To find the biaxial strain in the (001) plane at which LiZr2InNi (Cmmm) attains a strain normal to the plane of -0.5 %, within 0.1 %, we performed a series of PBE calculations with VASP. Since runs are possible only at -1, -0.5, +0.5 and +1 %, the answer is restricted to these values.

At -0.5 %, the initial run gives 0.5 %.

It is known that a crystal that is stretched in a plane usually gets thinner across it. As the current result was too high, this pointed to +0.5 % as the next setting, and the run there gave -0.5 %.

The result is thus within the tolerance, and the search concluded after two runs in total.